The question was which biaxial strain in the (010) plane brings the density of WMo3Se8 (Pmm2) to 7.836 g/cm³, give or take 0.020 g/cm³. I answered it with GFN1-xTB runs in tblite 0.8.0. The calculations can only be done at -1.5, -0.75, 0, +0.75 and +1.5 %, so those are the values to pick from.

The starting point was 0 %, which gave 7.735 g/cm³. So far the value is too low. Since stretching a crystal usually lowers its density, the next setting should be -0.75 %. It gives 7.835 g/cm³. This lies within the tolerance of the target. The search took two runs.